Task: among 12 crystals that contain mercury, find one with a density of 9.93 g/cm³, within 0.20 g/cm³. I compute one candidate at a time, using PBEsol in VASP 6.6.1. Each candidate with its known mean atomic mass:

| candidate | structure | mean atomic mass (u) |
|---|---|---|
| LiGa3Hg3Bi | P4mm | 128 |
| Ba2CdHgO4 | Pmn2_1 | 81 |
| ZnHg2SeS2 | Imm2 | 102 |
| MgCd4Hg3Se4S4 | P3m1 | 95 |
| HgBiAs | R3m | 161 |
| GaAgHg2S4 | Pmn2_1 | 88 |
| MgHgS2 | P6_3mc | 72 |
| Mg3HgF8 | C2/m | 35 |
| GaHg2 | P-62m | 157 |
| MgZn2Hg3S6 | P3m1 | 79 |
| HgPbTeS | Pmm2 | 142 |
| Lu4MgHgS8 | F-43m | 84 |

Among crystals that contain mercury, a higher mean atomic mass has mostly gone with a higher density in earlier results. This guides my choice. Ba2CdHgO4 comes first. It gives 7.85 g/cm³. Too low a result was obtained, and the next candidate, LiGa3Hg3Bi, was picked for its higher mean atomic mass of 128 u. Its result is 9.97 g/cm³. This crystal fits, which ends the search.